Searching crystals that contain cadmium for a given Young's modulus

Here the task is to find, among 15 crystals that contain cadmium, a crystal whose Young's modulus is 122 GPa, with a tolerance of 4 GPa. Each candidate is calculated separately with PET-OMAD-S, running UPET 0.3.1.

The table below lists the volume per atom of every candidate, taken from earlier calculations.

\begin{tabular}{lrr}
\hline
candidate & structure & volume per atom (Å³) \\
\hline
Cd2TeSe & P3m1 & 31.14 \\
CdSnTeSe & P3m1 & 32.92 \\
CdHgSnSe2S2 & C2 & 27.16 \\
Cd2PdPt & C2/m & 16.82 \\
CdHgS2 & P3m1 & 25.03 \\
Zn7CdTeSe3S4 & Pm & 22.10 \\
ZnCdAsCl & R3m & 25.53 \\
LiCdPt6 & P4/mmm & 14.89 \\
Ca2CdH6 & I4/mmm & 10.81 \\
KCdBi & P4/nmm & 32.82 \\
K4CdP2 & R-3m & 35.02 \\
CdS & rock salt & 19.73 \\
AlGaCdTe4 & I-4 & 31.54 \\
CdPbS2 & R-3m & 22.54 \\
Zn3CdSe4 & P3m1 & 23.76 \\
\hline
\end{tabular}

Earlier results for crystals that contain cadmium show that those with a larger volume per atom mostly have a lower Young's modulus. I use this to guide my choice.

Starting with Zn7CdTeSe3S4, I get 70 GPa.

That is too low, so I turn to a crystal with a smaller volume per atom: LiCdPt6, at 14.89 Å³. It gives 196 GPa.

Drawing a straight line through the two latest points, I expect the target at a volume per atom of about 19.12 Å³. I take CdS, at 19.73 Å³, the nearest one left, and obtain 93 GPa.

A linear estimate from the last two runs gives a volume per atom of about 18.37 Å³. The closest candidate still available is Cd2PdPt, at 16.82 Å³, and it comes out at 123 GPa.

That meets the target 122 GPa within the tolerance, so the search ends with this crystal.